Zn3SeS2 (P3m1): biaxial strain in the (0001) plane needed for a given volume per atom

Target: volume per atom of 21.012 Å³ for Zn3SeS2 (P3m1), within 0.060 Å³. Setting to vary: biaxial strain in the (0001) plane. Calculations with PBEsol in Quantum ESPRESSO. Settings are limited to -1.5, 0, +1.5 and +3 %. Other values cannot be run.

First calculation at 0 % gives 20.180 Å³. The result is too low. From physics, stretching a crystal usually gives it more volume. So the search goes to +1.5 %. It gives 20.590 Å³.

From a straight line through the last two results: about +3.0 %. Nearest setting, +3 %, gives 21.005 Å³. Close enough to 21.012 Å³. Search done after three runs.